## Determination of the strain along [001] under uniaxial stress at which Si2GeO6 (C2) attains a target transverse strain

The question addressed was at which strain along [001] under uniaxial stress the transverse strain of Si2GeO6 (C2) attains 0.307 %, within 0.030 %. It was answered by PET-OMAD-S calculations performed with UPET 0.3.1. Runs are available at -1.5, -0.75, +0.75 and +1.5 % only.

The search was started at +1.5 %. The result was -0.285 %. So far the result is too low. It is known that a crystal that is stretched in one direction usually shrinks across it. Accordingly, +0.75 % is chosen as the next setting, and -0.152 % is obtained. The last two results, joined by a straight line, place the target at about -1.84 %. At -1.5 %, the nearest setting available, 0.316 % was obtained. The target of 0.307 % is thus met within the tolerance, and the search is ended after three runs.